The question is which pressure brings the density of SiSn6C5 (Cm) to 6.763 g/cm³, within 0.040 g/cm³. Calculations with r2SCAN in the unnamed code answer it. The available settings are 0, 2, 4 and 6 GPa. No others can be run.

The search starts at 4 GPa. The result is 6.633 g/cm³. So far the result is too low. Since pressure raises the density, the next setting is 6 GPa. It gave 6.765 g/cm³. This meets the target of 6.763 g/cm³ within the tolerance. The search stops after two runs.